For TiAl (P4/mmm), the volume per atom depends on the biaxial strain in the plane normal to [001]. This search finds the biaxial strain in the plane normal to [001] that gives a volume per atom of 16.45 Å³, within 0.02 Å³. The calculations are done with r2SCAN in the unnamed code. Runs are possible only at the following settings: 0, +0.5, +1, +1.5, +2, +2.5 and +3 %.

The search starts at +1.5 %. The result is 16.31 Å³. The value so far is too low. Since stretching a crystal usually gives it more volume, the next setting is taken from the side this points to. That setting is +3 %. It gives 16.50 Å³.

Fitting a straight line to the last two runs gives an estimate of +2.61 %. The run is made at +2.5 %, the nearest available setting. The result is 16.44 Å³. This value lies within the tolerance. The search is complete after three runs.

Each run of the workflow has one row in the table below. The rows keep the order of the runs.

| strain (%) | volume per atom (Å³) |
|---|---|
| 1.5 | 16.31 |
| 3 | 16.50 |
| 2.5 | 16.44 |